### Finding the biaxial strain in the (001) plane that gives Pt3Sn (Cu3Au type) a chosen density

The biaxial strain in the (001) plane is varied for Pt3Sn (Cu3Au type). The aim is a density of 17.70 g/cm³, with a tolerance of 0.02 g/cm³. The unnamed code computes each run with r2SCAN+SOC. We can run the calculation at -1, 0, +1 and +2 %, and at no other setting.

The search begins at -1 %. This gives 18.08 g/cm³. The value so far is too high. We know that stretching a crystal usually lowers its density. The next setting is therefore 0 %. It gives 17.95 g/cm³. A linear estimate puts the target at about +1.9 %. The closest setting we can use is +2 %. This yields 17.69 g/cm³. This is close enough. The search is complete after three runs.